For LaGaO3 (R-3c), what biaxial strain in the (0001) plane gives a band gap of 3.13 eV within 0.03 eV? Calculations with PBE, done in ABINIT, will tell us. The available settings are -1.2, 0, +1.2 and +2.4 %. Any answer therefore has to be one of these values.

Our first calculation is at 0 %. The result is 3.32 eV.

This is too high, and a single run does not tell us which way to go. So we make a second run, at +1.2 %, which gives 3.11 eV.

This meets the target within the tolerance, and the search stops here. All together, two runs were made.